The aim here is to find the thickness of a film with (100) faces at which CoCu (C2/m) has a mean nearest-neighbour distance of 2.4915 Å, to within 0.0030 Å. The runs were done with MEAM in LAMMPS 22 Jul 2025. Calculations are available only at the following settings: 4.1, 8.2, 12.3 and 16.4 Å.

A first calculation at 8.2 Å yields 2.4688 Å.

The result lies below the target. To learn which way to move, a second run was made at 12.3 Å, and it gives 2.4829 Å.

That moved toward the target without reaching it. Going further, to 16.4 Å, gives 2.4899 Å.

This is within the tolerance of the target, so the search stops here after three runs.